# Which strain along [010] under uniaxial stress gives the wanted volume per atom for PbZrO3 (Amm2)

The volume per atom of PbZrO3 (Amm2) should come to 14.90 Å³, within 0.01 Å³. I search over the strain along [010] under uniaxial stress, with PBE in VASP 6.6.1. The available settings are -2, -1, 0, +1 and +2 %, and nothing in between.

I start at 0 %. It gives 15.01 Å³.

Current result: too high. Because stretching a crystal usually gives it more volume, the next setting is -2 %. It gives 14.90 Å³.

This is close enough to 14.90 Å³. The search ends after two runs.